**Setting the minimum direct gap of YNbSiGeS8 (I-4m2) by biaxial strain in the (001) plane**

Calculations with LDA in VASP were run to find the biaxial strain in the (001) plane that brings the minimum direct gap of YNbSiGeS8 (I-4m2) to 0.880 eV, within 0.005 eV. For this search, the permitted settings are -3, -2, -1 and 0 % and no others.

With the first setting, -2 %, the value is 0.849 eV. The result falls short of the target. To find which way to move, a second run is made at -1 %, with 0.816 eV. According to a straight line through the last two runs, about -2.9 % should meet the target. The run at -3 %, the closest setting, gives 0.883 eV. Since the result falls within the tolerance of the target, the search ends.